Picking a crystal from gallium-doped crystals to match a set substitution energy

Problem: which of 13 gallium-doped crystals has a substitution energy of 4.5 eV, within 0.2 eV? I calculate the substitution energy with PET-OMat-S in UPET, one candidate at a time. Earlier calculations give the distance to the site's neighbours of each candidate, as listed below.

| candidate | crystal structure | defect | mean distance to neighbours (Å) |
|---|---|---|---|
| Al2TeC | R3m | Ga-doped, cell of 64 atoms | 1.975 |
| Al5Cd2 | I4/mmm | Ga-doped, cell of 35 atoms | 3.009 |
| Si4SnC5 | R3m | Ga-doped, cell of 40 atoms | 2.024 |
| ThNi2Ge2 | I4/mmm | Ga-doped, +0.75% biaxial strain in the (001) plane, cell of 25 atoms | 2.445 |
| ScAlO3 | R3c | Ga-doped, cell of 40 atoms | 2.015 |
| Ti3NbSi2Ge2 | Pm | Ga-doped, cell of 32 atoms | 2.857 |
| ZrHfTi2Si4 | P-1 | Ga-doped, cell of 32 atoms | 2.700 |
| Si3GeO8 | Cmmm | Ga-doped, cell of 24 atoms | 1.945 |
| ZnS | R3m | Ga-doped, cell of 32 atoms | 2.350 |
| Zn2SiO4 | I-42d | Ga-doped, cell of 28 atoms | 1.860 |
| Ge | diamond | Ga-doped, cell of 32 atoms | 2.474 |
| HgS | zinc blende | Ga-doped, cell of 54 atoms | 2.358 |
| SrSiO3 | cubic perovskite | Ga-doped, cell of 40 atoms | 1.990 |

Earlier results for gallium-doped crystals show that those with a larger distance to the site's neighbours mostly have a lower substitution energy. I use this to choose the next candidate. My first choice is Ga-doped Al2TeC, which gives 0.5 eV. Since that falls short, I pick Ga-doped Zn2SiO4, with the smaller distance to the site's neighbours of 1.860 Å. Its result is 4.8 eV. A straight line through the last two results puts the target at a distance to the site's neighbours of about 1.868 Å. Of the crystals left, Ga-doped Si3GeO8 comes nearest (1.945 Å), and it gives 4.5 eV. Answer: Ga-doped Si3GeO8. Its value of 4.5 eV meets the target after three runs.